A target elastic constant C11 among crystals that contain gallium

The question is which of 11 crystals that contain gallium has an elastic constant C11 of 113 GPa, within 7 GPa. I calculated the elastic constant C11 with SevenNet-0 in SevenNet, one candidate at a time.

The table below lists the formation energy of each candidate, as known from earlier calculations.

| candidate | structure | formation energy (eV/atom) |
|---|---|---|
| Ga2SbAs | P-4m2 | −0.22 |
| GaIn4AsP4 | R3m | −0.24 |
| Zn2AlGa3O8 | R-3m | −2.02 |
| LiGaSn2O6 | R3 | −1.75 |
| Al3GaSb2As2 | P3m1 | −0.29 |
| Al3Ga2As5 | R3m | −0.44 |
| ZnGa4CdO8 | F-43m | −1.73 |
| GaCuF4 | R-3m | −1.84 |
| LuGaIn2 | P4/mmm | −0.38 |
| ZnGa2O4 | spinel | −1.81 |
| ScGaN2 | P3m1 | −1.04 |

What helps here is that, in earlier results for crystals that contain gallium, a higher formation energy has mostly come with a lower elastic constant C11. So the formation energy can guide which one to check. First up: LiGaSn2O6, with an elastic constant C11 of 235 GPa. That's too high, so next is a crystal with a higher formation energy: LuGaIn2, at −0.38 eV/atom. It gives 68 GPa. That's too low, so next is a crystal with a lower formation energy: Al3Ga2As5, at −0.44 eV/atom. It gives 110 GPa. It's within the tolerance, so this is the one. Total: three runs.